Density of ReO3 (ReO3 type) as a function of biaxial strain in the (111) plane

For ReO3 (ReO3 type), the density depends on biaxial strain in the (111) plane. Which value gives 7.59 g/cm³, within 0.01 g/cm³? AM05 calculations in Quantum ESPRESSO decide. The choice of settings is fixed. Calculations can be done at -3, -2, -1 and 0 %, and at no other values.

First try: 0 %. This gives 7.40 g/cm³.
Here the result is too low. It is known that stretching a crystal usually lowers its density. Following this, we try -1 %. It yields 7.46 g/cm³.
By a straight line through the last two points, the target lies at about -3.2 %. The run at -3 %, the nearest setting, gives 7.59 g/cm³.
The result matches 7.59 g/cm³ within the tolerance. We stop here.